For GaAs (zinc blende), the share of As replaced by P is sought at which the mean nearest-neighbour distance comes to 2.38 Å (within 0.01 Å). The runs use PBE in VASP. Only the settings 0, 25, 50, 75 and 100 % are available for runs.

First run: 0 %, giving 2.49 Å. An extreme setting was tried first, and its value is too high. The search therefore moves to the remaining side, starting with 50 %, which yields 2.42 Å. By a straight line through the last two points, the target lies at about 79 %. 75 % is nearest and gives 2.40 Å. The last two runs give a linear estimate of about 100 %. At 100 %, the nearest available setting, the result is 2.38 Å. The result is close enough to 2.38 Å, and the search is complete after four runs.